We search for the biaxial strain in the (11-20) plane that brings the volume per atom of InAlN2 (P3m1) to 13.06 Å³ ± 0.03 Å³. All runs use PBEsol in VASP 6.6.1. Only the settings -2, -1, 0, +1 and +2 % can be used.

A first calculation at -2 % yields 12.61 Å³. The current result is too low. It is known that stretching a crystal usually gives it more volume. This points to -1 %, which gives 12.75 Å³. From a straight line through the last two points, the target lies at about +1.2 %. The run at +1 % gives 13.06 Å³. The result meets the target of 13.06 Å³ within the tolerance. The search ends after three runs.